The task is to find, among 10 mercury-doped crystals, a crystal with a change in volume per atom of 2.7 %, within 0.1 %. Candidates are calculated one after another with PBEsol in VASP.

The distance to the site's neighbours of each candidate is known from earlier calculations and is listed in the following table.

| candidate | crystal structure | defect | mean distance to neighbours (Å) |
|---|---|---|---|
| Cu3AsSe4 | I-42m | Hg-doped, cell of 32 atoms | 2.6237 |
| Li4InAgSn2 | R-3m | Hg-doped, cell of 32 atoms | 2.8413 |
| Ti3Al8Mo | Imm2 | Hg-doped, cell of 24 atoms | 2.8328 |
| Li9Al4 | C2/m | Hg-doped, cell of 26 atoms | 2.9350 |
| NaLaO2 | R-3m | Hg-doped, cell of 28 atoms | 2.7550 |
| Al2GaP3 | P3m1 | Hg-doped, cell of 24 atoms | 2.5021 |
| In2Cd3SnO8 | Cm | Hg-doped, cell of 28 atoms | 2.4854 |
| In2SbAs | R3m | Hg-doped, cell of 28 atoms | 2.7123 |
| Ga2Au | antifluorite | Hg-doped, cell of 24 atoms | 2.7611 |
| Al2InN3 | P3m1 | Hg-doped, cell of 36 atoms | 2.2689 |

Among mercury-doped crystals, a larger distance to the site's neighbours has mostly been found together with a smaller change in volume per atom in earlier results. The search makes use of this.

Starting with Hg-doped In2SbAs, the change in volume per atom is found to be -0.5 %. Too low. We move to a smaller distance to the site's neighbours and take Hg-doped Al2InN3, whose distance to the site's neighbours is 2.2689 Å. The result is 2.8 %. With this value the target of 2.7 % is met within the tolerance, and this crystal is taken as the one sought.